Using r2SCAN+D3(BJ) in GPAW, we go through 11 crystals that contain silicon one at a time, looking for a minimum direct gap of 1.054 eV within 0.090 eV. Before these calculations, the crystal structures were relaxed with a different method, PBE+D3(BJ).

The mean atomic mass is already known for every candidate, as listed below.

| candidate | structure | mean atomic mass (u) |
|---|---|---|
| SiGeN2F2 | Cmmm | 28 |
| BaSiN2 | P3m1 | 48 |
| ZnSiN2 | R3m | 30 |
| SiS2 | P2_1/c | 31 |
| SiSeS | P3m1 | 46 |
| SiS2 | Ibam | 31 |
| SiPI | Ima2 | 62 |
| SiC | P6_3mc | 20 |
| SiPCl | Ima2 | 32 |
| SiPbN2 | P3m1 | 66 |
| SiAsCl | Ima2 | 46 |

The choice is guided by earlier results for crystals that contain silicon, in which those with a higher mean atomic mass mostly have a smaller minimum direct gap. Starting with BaSiN2, we get 1.591 eV. Too high, so we move to a higher mean atomic mass and try SiPI (62 u), which gives 1.019 eV. That matches 1.054 eV within the tolerance, so this crystal is our answer.